# Screening crystals of space group F-43m that contain platinum by maximum atomic spin moment

Among 8 crystals of space group F-43m that contain platinum, one with a maximum atomic spin moment of 3.11 μB is sought, within 0.20 μB. The maximum atomic spin moment comes from PBEsol runs in FLEUR, one candidate after the other. Structures had been relaxed with PBE before these calculations.

Earlier calculations give the density of states near the Fermi level of each candidate:

```
candidate  DOS within 0.2 eV of the Fermi level (states/eV per atom)
FeCoPt2                                                         1.09
MnGaNiPt                                                        0.63
GdMgHgPt                                                        0.62
GaNiPtRe                                                        1.21
GdZnHgPt                                                        0.57
GaFeNiPt                                                        0.99
GdAgHgPt                                                        0.58
GdCdHgPt                                                        0.60
```

In earlier results for crystals of space group F-43m that contain platinum, density of states near the Fermi level and maximum atomic spin moment mostly move in opposite directions. A candidate with a higher density of states near the Fermi level is therefore expected to have a smaller maximum atomic spin moment. The first candidate is GdCdHgPt, with a maximum atomic spin moment of 6.98 μB. The last result is too high. A higher density of states near the Fermi level points to GaFeNiPt (0.99 states/eV per atom), which gives 2.98 μB. A match. Search finished after two runs.